The aim is to find which of 13 crystals of two elements has a volume per atom of 22.0 Å³, within 0.5 Å³. The volume per atom is calculated with PBEsol in the unnamed code, one candidate at a time. The candidates, with their known mean atomic mass:

| candidate | mean atomic mass (u) |
|---|---|
| PdTe (NiAs type) | 117.01 |
| ZnS (P6_3mc) | 48.72 |
| InSn3 (I-42d) | 117.74 |
| WMo3 (Fm-3m) | 117.92 |
| TiN (rock salt) | 30.94 |
| SiS2 (P3_221) | 30.74 |
| La2Se3 (P-3m1) | 102.95 |
| PbS (rock salt) | 119.63 |
| GaP (wurtzite) | 50.35 |
| Ti2Mo (I4/mmm) | 63.89 |
| GaIn (Cmmm) | 92.27 |
| HgTe (P6_3/mmc) | 164.09 |
| GaP (NiAs type) | 50.35 |

The choice is guided by earlier results for crystals of two elements: where the mean atomic mass is higher, the volume per atom is mostly larger as well. We start with GaP (wurtzite), which gives 20.1 Å³. This is too low, so a crystal with a higher mean atomic mass is next: Ti2Mo, at 63.89 u. It gives 15.9 Å³. The rule of thumb fails for Ti2Mo, whose result moved away from the target. So the mean atomic mass alone does not determine the outcome. The search continues. To raise the result, La2Se3 is chosen for its higher mean atomic mass of 102.95 u. It gives 28.8 Å³. A linear estimate from the last two results gives a mean atomic mass of about 82.36 u. The closest remaining candidate, GaIn at 92.27 u, yields 21.7 Å³. The target of 22.0 Å³ is met by GaIn, at 21.7 Å³, after four runs.